The question was what biaxial strain in the (100) plane brings the volume per atom of MgWO4 (P2/c) to 11.051 Å³, give or take 0.010 Å³. I searched for the answer with AM05 in SIESTA. Runs are possible only at -0.8, 0, +0.8 and +1.6 %.

At 0 %, the first result was 11.142 Å³. The last result was too high, and since stretching a crystal usually gives it more volume, −0.8 % was the sensible next setting. That run gave 11.047 Å³.

This is close enough to 11.051 Å³, and the search ended with that run. Interpolating between the runs, exactly 11.051 Å³ would be reached at about −0.766 %.